I want to find the share of Zn replaced by Cd at which Mg3Zn2O5 (R-3m) has a band gap of 3.93 eV, within 0.07 eV. For this, I run HSE06 calculations in VASP. All structures used here had first been relaxed with PBE. I can run the calculations only at the following settings: 0, 25, 50, 75 and 100 %.

At 100 %, the first calculation yields 3.12 eV. Because the starting setting was already at the edge of the range and its result was too low, the search can only move in one direction. I take 50 % and obtain 3.62 eV. The linear estimate from the last two runs is about 19 %. The closest setting is 25 %. It gives 3.96 eV. This is close enough to 3.93 eV, so no further run is needed.